The task is to find the pressure at which WSnO5 (Cc) has a lattice parameter c of 5.5475 Å, to within 0.0040 Å. The calculations use SevenNet-l3i5 in SevenNet. The choice of settings is limited to 0, 2, 4 and 6 GPa.

Starting at 0 GPa gives 5.5734 Å.

So far the result is too high. We know that pressure usually shortens the lattice parameters. This points to 2 GPa as the next setting, which gives 5.5477 Å. This falls within the tolerance. The search is complete after two runs.